Target: a Debye temperature of 219 K, within 10 K, among 12 crystals of four elements. Each candidate is calculated in turn with PET-OMat-S in UPET.

For guidance, the already known mean atomic mass of every candidate is tabulated below.

```
candidate	structure	mean atomic mass (u)
Ti6NbCu4Mo	Pmmm	60.9
FeCoPdRh	Pmmm	81.0
NbW2Si3Ge3	I4mm	84.7
Hf2TiMoN4	I4/mmm	69.6
Si5GeSnC	Amm2	43.0
MnRhB2P2	Pm	40.2
CdNiSi2O6	C2/c	32.3
AlB2AsP2	I-4m2	30.9
Sr2MnCrO6	P4/mmm	37.8
TiWSiC	Pmm2	68.0
CaMnBiAs	I4/mmm	94.7
Mg2Zn4Te3S3	P3m1	65.8
```

Previous results for crystals of four elements indicate that a higher mean atomic mass mostly comes with a lower Debye temperature. Candidates were chosen with this in mind.

A first calculation, for TiWSiC, gives 417 K. Above target, so the next candidate has a higher mean atomic mass: CaMnBiAs at 94.7 u, giving 217 K. This crystal meets the target. The search was completed in two runs.